Crystals that contain gallium selected by their formation energy

One by one, 16 crystals that contain gallium are calculated with r2SCAN in the unnamed code, with the goal of finding a formation energy of -1.2332 eV/atom within 0.0700 eV/atom.

As a starting point, the following table gives the volume per atom of each candidate, taken from earlier calculations.

```
candidate	volume per atom (Å³)
Ga2In2As3N (R3m)	22.18
GaInCdSe4 (I-4)	27.45
GaAlN2 (Pmn2_1)	10.89
AlGa2Sb2As (Imm2)	26.80
GaInSb2 (P-4m2)	31.96
Sc2AlGaO6 (P-6m2)	10.67
Ga4B3Sb7 (R3m)	24.10
GaPSe2S2 (C2)	24.87
Sc4GaN5 (I4/mmm)	11.05
Ga3Sn (Cm)	22.07
Sr4Al3GaSi4H4 (P3m1)	19.04
GaInAu2O4 (C2/m)	13.34
Zn2GaIn3O8 (R-3m)	12.11
AlGa3Sb2P2 (Cm)	24.40
GaIn5As3P3 (P31m)	26.06
Ga2B3As5 (R3m)	17.16
```

Earlier results for crystals that contain gallium show that those with a larger volume per atom mostly have a higher formation energy. This trend guides the choice among the candidates.

For Ga2In2As3N, the first candidate, the calculated formation energy is -0.2164 eV/atom.

Being above the target, this result leads us to GaInAu2O4, which has a smaller volume per atom of 13.34 Å³. The calculation returns -1.2244 eV/atom.

This crystal is therefore the one being looked for, and the search stops.